Crystals that contain tin: identification of a crystal with a specified band gap

Among 13 crystals that contain tin, a crystal with a band gap of 2.34 eV, within 0.10 eV, was sought. The band gap was calculated for one candidate at a time with PBE0 in VASP 6.6.1. Atomic positions and cell parameters were taken from earlier relaxations with rev-vdW-DF2. Each candidate is listed below with its mean atomic mass, which was available before the search.

| candidate | structure | mean atomic mass (u) |
|---|---|---|
| ZnCd2Sn3O6 | P4mm | 62 |
| ZnSn3O4 | C2/m | 61 |
| MoSnSe2S2 | P3m1 | 73 |
| GeSn3S4 | Cm | 70 |
| Sn2OF2 | C2/m | 58 |
| MgSnO2 | P4/nmm | 44 |
| ZrSnSe2S2 | P3m1 | 72 |
| SnPb4Se4S | I4mm | 130 |
| Sn3Se5S | P3m1 | 87 |
| SnO | Pmn2_1 | 67 |
| Sn5O6 | P2_1/c | 63 |
| MgSn3O4 | R3m | 56 |
| ZnSnO2 | P4mm | 54 |

Within crystals that contain tin, earlier results link a higher mean atomic mass to a smaller band gap in most cases. The candidates were chosen on this basis.

For SnO, the first candidate, the calculated band gap is 2.83 eV. To lower the result, a candidate with a higher mean atomic mass was selected: MoSnSe2S2, with 73 u. It gives 0.00 eV. A straight line through the last two points reaches the target at a mean atomic mass of about 68 u. Among the candidates not yet calculated, GeSn3S4 (70 u) is closest and yields 1.46 eV. The search was stopped after three runs. According to the results so far and the rule used to select candidates, the sought crystal should have a mean atomic mass in the range 67 u to 70 u. No untried candidate lies in this range, and the closest value obtained was 2.83 eV, for SnO.